Basal-plane product of resistivity and mean free path of Ga3Pt2 (P-3m1) as a function of biaxial strain in the (0001) plane

This section records a search for the biaxial strain in the (0001) plane at which the basal-plane product of resistivity and mean free path of Ga3Pt2 (P-3m1) equals 14.693 ×10⁻¹⁶ Ω m² to within 0.020 ×10⁻¹⁶ Ω m². All runs used PBEsol in the unnamed code. Only the settings -0.75, 0, +0.75 and +1.5 % are open to calculation here.

The first run, at -0.75 %, gives 14.512 ×10⁻¹⁶ Ω m². My first run used a setting at one end of the range, and its value came out too low. That leaves only the settings on one side, so I ran 0 % next. It gives 14.699 ×10⁻¹⁶ Ω m². That result lies close enough to the target of 14.693 ×10⁻¹⁶ Ω m², and the search stops after two runs.